## Matching a required Young's modulus within crystals of four elements

The search covers 13 crystals of four elements. Target: a Young's modulus of 91.65 GPa, tolerance 8.00 GPa. Each candidate is calculated separately with MACE-MPA-0 in MACE.

Candidate mean nearest-neighbour distances from earlier calculations are tabulated below.

```
candidate	mean nearest-neighbour distance (Å)
AlGaBi2O6 (R3)	2.0085
Ba3Hf2SnO9 (P-3m1)	2.2683
Ta3Nb4VC8 (Cm)	2.2215
NiCuAg4Sn2 (Pm)	2.8057
Ga3In2Sb2As3 (Cm)	2.5787
Mg2Zn3CdTe6 (P3m1)	2.7388
BaSr3I4O2 (Cm)	2.8152
Sr2TiBiO6 (P4/mmm)	2.1698
CoNi2Ru2Si10 (R3m)	2.3536
Na4Mg4Sb3P (Cm)	2.7983
Y3Al4InO12 (R3)	2.0061
Ta2Mo2CN3 (P3m1)	2.1984
In4Te2SeS (Pm)	2.7248
```

The choice of candidate follows a trend seen in earlier results for crystals of four elements. There, a larger mean nearest-neighbour distance mostly comes with a lower Young's modulus. First run: BaSr3I4O2, giving 21.48 GPa. The result is below the target, so the next candidate has a smaller mean nearest-neighbour distance: Ga3In2Sb2As3, at 2.5787 Å. It gives 61.79 GPa. A straight line through the last two results places the target at a mean nearest-neighbour distance of about 2.4035 Å. Of the remaining candidates, CoNi2Ru2Si10 is nearest, at 2.3536 Å, and gives 71.64 GPa. Since the value falls short of the target, Ba3Hf2SnO9 is chosen next for its smaller mean nearest-neighbour distance of 2.2683 Å. Result: 227.52 GPa. The mean nearest-neighbour distance window set by the results and the search rule, 2.2683 Å to 2.3536 Å, contains no untried candidate, so the search ends without a match. The closest result was for CoNi2Ru2Si10, which gave 71.64 GPa.